### Minimum direct gap of Na2SO4 (Fddd) as a function of strain along [100] under uniaxial stress

The target is a minimum direct gap of 5.431 eV for Na2SO4 (Fddd), with a tolerance of 0.006 eV. The setting varied is strain along [100] under uniaxial stress, and each point is calculated with WC in SIESTA. All structures were taken from an earlier relaxation with LDA. No settings other than 0, +1, +2 and +3 % can be run.

The search begins at 0 %, with a result of 5.511 eV. Since the first run, at the extreme setting, came out too high, the search can only move in one direction. +2 % comes next and gives 5.430 eV. With the result this close to 5.431 eV, within the tolerance, no further runs are needed. The search took two runs.